Determination of the strain along [0001] under uniaxial stress at which GeSn2Te3 (P-3m1) attains a target volume per atom

It was to be determined at which strain along [0001] under uniaxial stress the volume per atom of GeSn2Te3 (P-3m1) comes to 31.17 Å³ within 0.01 Å³. Calculations were performed with CP2K at the PBE level. For this search, computations are limited to the settings -1, 0, +1 and +2 %.

The starting point was +2 %, for which 31.38 Å³ was found. So far the result is too high. It is known that stretching a crystal usually gives it more volume. Accordingly, +1 % is chosen as the next setting, and 31.28 Å³ is obtained. A straight line through the last two runs reaches the target at about -0.1 %. The nearest available setting, 0 %, was used next and gave 31.27 Å³. As the last step fell short in the correct direction, the next run was performed at -1 %. It gave 31.17 Å³. The target of 31.17 Å³ is thus met within the tolerance, and the search is ended after four runs.

The complete sequence of runs is given in the following table.

| strain (%) | volume per atom (Å³) |
|---|---|
| 2 | 31.38 |
| 1 | 31.28 |
| 0 | 31.27 |
| -1 | 31.17 |